**Finding the pressure that gives CuRuWMo (Pmm2) a chosen density**

We want the pressure at which CuRuWMo (Pmm2) has a density of 13.407 g/cm³, within 0.020 g/cm³. To find it, runs are made with PBEsol in VASP. A run may be requested at 0, 2.5, 5, 7.5 and 10 GPa, but not at any other setting.

The search starts at 0 GPa. The result there is 13.191 g/cm³.

So far the result is too low. Given that pressure raises the density, the setting on the side indicated is 5 GPa, and it yields 13.420 g/cm³. That is close enough to the target to count, and the search ends here.